This section determines the biaxial strain in the (001) plane at which the in-plane stress of SrO (rock salt) equals -4.3 GPa to within 0.4 GPa, using LDA calculations in Quantum ESPRESSO. The set of settings at which runs are possible is limited to -1.6, -0.8, +0.8 and +1.6 %.

The initial run is made at +1.6 % and yields 3.4 GPa. The current value is too high. It is known that more stretching needs more tensile stress. The search therefore moves to -0.8 %, which yields -2.0 GPa. From a linear estimate based on the last two runs, the target lies at about -1.82 %. The next run is therefore made at -1.6 %, the nearest available setting, and gives -4.2 GPa. This value meets the target of -4.3 GPa within the tolerance, and no further run is needed.